Calculations with PBEsol in VASP are used to find out which biaxial strain in the (001) plane brings the volume per atom of GdZn (CsCl type) to 22.4 Å³, to within 0.1 Å³. No settings other than -1.2, 0, +1.2 and +2.4 % can be used in the calculations.

At +2.4 %, the first calculation gives 22.6 Å³. At this stage the value is too high. Since stretching a crystal usually gives it more volume, the search moved to 0 %, and the calculation there gave 22.1 Å³. Drawing a straight line through the last two results puts the target at about +1.4 %. The closest available setting is +1.2 %, and there the value is 22.4 Å³. This is within the tolerance of the target, so the search ends here.